**Which value of the biaxial strain in the (0001) plane brings SiC (P6_3mc) to the wanted effective electron mass**

My goal was an effective electron mass of 0.488 mₑ for SiC (P6_3mc), within 0.001 mₑ, by adjusting the biaxial strain in the (0001) plane. I did the calculations in GPAW at the PBEsol level. I can't choose the setting freely. The runs can be done at -2, -1, 0, +1 and +2 % and at no other values.

I started at 0 % and got 0.490 mₑ. The value was above the target. Since a single run doesn't show the direction, I made a second one at -1 %, which gave 0.623 mₑ. That moved away from the target. I switched to +1 %, on the other side, and got 0.488 mₑ. This is close enough to 0.488 mₑ, and the search ended with that run.